At which biaxial strain in the (001) plane does the band gap of GaAl3N4 (Cm) come to 5.001 eV, within 0.007 eV? Calculations with HSE06@PBE in GPAW answer the question. A prior relaxation with PBEsol provides the crystal structures for these calculations. A run is possible at -1.5, -1, -0.5 and 0 %, and at no setting in between or beyond.

We start at 0 % and obtain 4.855 eV. A value that is too low at the outermost setting leaves only one direction open. The search therefore tries -1 % next and obtains 4.959 eV. A straight line through the two latest runs hits the target at roughly -1.40 %. At -1.5 %, the nearest available setting, the result is 5.000 eV. That matches the target of 5.001 eV within the tolerance, and the search ends after three runs.